To determine the strain along [11-20] under uniaxial stress at which Ga4In2SbAs5 (P3m1) attains a density of 5.47 g/cm³, within 0.01 g/cm³, a series of r2SCAN calculations was carried out in VASP 6.6.1. Calculations are available only at -2, -1, 0, +1 and +2 %, so the search is confined to these settings.

A first run at -1 % produces 5.44 g/cm³. Because stretching a crystal usually lowers its density, a result that is too low points to the side of the range where -2 % lies, and the run at that setting gave 5.47 g/cm³. This is close enough to the target of 5.47 g/cm³, and the search ended after two runs.